## Search among films that contain chlorine for a given ionisation energy

Among 10 films that contain chlorine, which one reaches an ionisation energy of 5.3 eV within 0.1 eV? PBE calculations in VASP test one candidate at a time. All structures come from an earlier relaxation with PBEsol.

The band gap of each candidate is known from earlier calculations and is listed below.

| candidate | crystal structure | film | band gap (eV) |
|---|---|---|---|
| Cd2PCl(11-20) | – | 9 Å, P at the surface | 0.952 |
| LiCuBrCl(11-20) | P3m1 | 5.8 Å | 2.549 |
| Mg3H2Br2Cl2(100) | – | 7 Å, Br at the surface | 4.228 |
| K2Na3Cl5(001) | – | 14 Å, K at the surface | 4.702 |
| Sb2PClO(100) | P4/nmm | 3.9 Å | 0.772 |
| Mg3H2I2Cl2(100) | – | 7 Å, I at the surface | 2.492 |
| Ca2NCl(11-20) | R-3m | 10.9 Å | 1.292 |
| BaCl2(10-10) | P-62m | 13.9 Å | 4.758 |
| BaPbH2Cl2(100) | – | 9 Å, Pb at the surface | 2.232 |
| Cs2TiCl6(111) | Fm-3m | 5.9 Å | 2.402 |

The search is guided by a trend seen in earlier results for films that contain chlorine: where the band gap is larger, the ionisation energy is mostly higher as well.

The calculation for K2Na3Cl5(001) comes first and yields 5.5 eV. This is too high, so the next candidate has a smaller band gap: Mg3H2Br2Cl2(100), at 4.228 eV. It gives 7.2 eV. The rule of thumb fails for Mg3H2Br2Cl2(100), whose result moved away from the target. The band gap does not settle the matter alone. To lower the result, a crystal with a smaller band gap is taken: BaPbH2Cl2(100) (2.232 eV). Its result is 4.9 eV. Drawing a straight line through the last two results gives a band gap of about 2.579 eV. LiCuBrCl(11-20), with 2.549 eV, lies nearest and yields 5.3 eV. The result lies within the tolerance, so this crystal is the one sought. The search took four runs.